Here we search 8 crystals of space group P3m1 that contain oxygen for a Debye temperature of 262.00 K within 5.00 K. We run MACE-MPA-0 calculations in MACE 0.3.16, one candidate after the other. The table below lists the mean atomic mass of each candidate, which is already known.

```
candidate   mean atomic mass (u)
Zn2CdCuO4                     46
Zn2HgO3                       63
MgCd2Co3O6                    43
Zn2SeO                        56
La5YO9                        62
MgZn4CuO6                     37
ReWMoO9                       51
LuInO3                        68
```

We can use what is known about crystals of space group P3m1 that contain oxygen. In earlier results, those with a higher mean atomic mass mostly had a lower Debye temperature, and we choose the next candidate accordingly.

The first candidate is ReWMoO9, and its Debye temperature comes out as 496.05 K. To bring the result down, we pick a crystal with a higher mean atomic mass, namely Zn2HgO3 at 63 u. The calculation gives 258.82 K. So this crystal fits the target within the tolerance, and we stop here.